Picking a candidate from crystals that contain indium by formation energy

This memo tracks a search through 12 crystals that contain indium for a formation energy of −0.97 eV/atom, within 0.04 eV/atom. Each candidate is run separately with SCAN+rVV10 in VASP 6.6.1. For each candidate, the volume per atom from earlier calculations is listed below.

| candidate | structure | volume per atom (Å³) |
|---|---|---|
| In4BiAs3 | P-43m | 30.15 |
| GaIn3As4 | P-43m | 26.50 |
| In3AgSb2Te2 | P-4m2 | 33.82 |
| In3AsP2 | P-4m2 | 26.23 |
| GaInGe2Te6 | P312 | 30.94 |
| AlGaIn4As6 | P3m1 | 26.20 |
| In2BiP | P-4m2 | 30.84 |
| In2BiSb | P-4m2 | 36.02 |
| KIn3Sb2Te2 | P-4m2 | 38.87 |
| Al2GaInN4 | P3m1 | 11.81 |
| MgGaInO4 | R3m | 11.53 |
| InBiSe3 | R3m | 27.16 |

Earlier work on crystals that contain indium gives a useful rule of thumb: larger volume per atom, mostly higher formation energy. That is what steers the next pick.

1. The first candidate is In2BiP, and its formation energy comes out at −0.10 eV/atom.
2. Too high. Next is AlGaIn4As6, whose volume per atom is smaller at 26.20 Å³, and it gives −0.32 eV/atom.
3. The straight line through the two most recent results hits the target at about 12.49 Å³ in volume per atom. Nearest remaining is Al2GaInN4, at 11.81 Å³, giving −0.98 eV/atom.

That matches the target of −0.97 eV/atom, and the search ends with this crystal.